### Finding the biaxial strain in the (0001) plane that gives Eu2Al3Ga (R-3m) a chosen volume per atom

For Eu2Al3Ga (R-3m), we look for the biaxial strain in the (0001) plane that gives a volume per atom of 20.99 Å³ within 0.04 Å³. The volume per atom is calculated with MACE-MPA-0, using MACE 0.3.16. The available settings are -2.25, -1.5, -0.75 and 0 %. Values between them cannot be run.

We start at 0 %. The result is 21.76 Å³. The next run uses −0.75 % and gives 21.49 Å³. This choice follows from two facts: the value so far is too high, and stretching a crystal usually gives it more volume.

A straight line through the last two runs reaches the target at about −2.14 %. The nearest available setting is −2.25 %, and it gives 20.98 Å³. The value is close enough to the target of 20.99 Å³, so no further run is needed.